## Matching a target density within crystals of two elements

Which of 11 crystals of two elements reaches a density of 14.4 g/cm³ within 0.4 g/cm³? We answer this by calculating each candidate in turn with r2SCAN in the unnamed code. The known mean atomic mass of all candidates appears in the table below.

```
candidate  structure  mean atomic mass (u)
Na9Sn4          Cmcm                    52
Cu2Ru      CdI2 type                    76
LaCu5         P6/mmm                    76
GeSb            Pmna                    97
Y6O            P-31m                    78
Ga2Se3        I4_1md                    75
TaC            P-62m                    96
Ru3As          Pm-3n                    95
Ta3C2       P6_3/mmc                   113
Y3Ga8           Immm                    75
Al3Ag         I4/mmm                    47
```

Earlier results for crystals of two elements show that those with a higher mean atomic mass mostly have a higher density. This guides the choice of candidates.

The first candidate is GeSb, and its density comes out as 6.7 g/cm³. The value falls short, so we move to Ta3C2, with a higher mean atomic mass of 113 u. It returns 14.2 g/cm³. It is the crystal the search is after, so no further candidate is checked.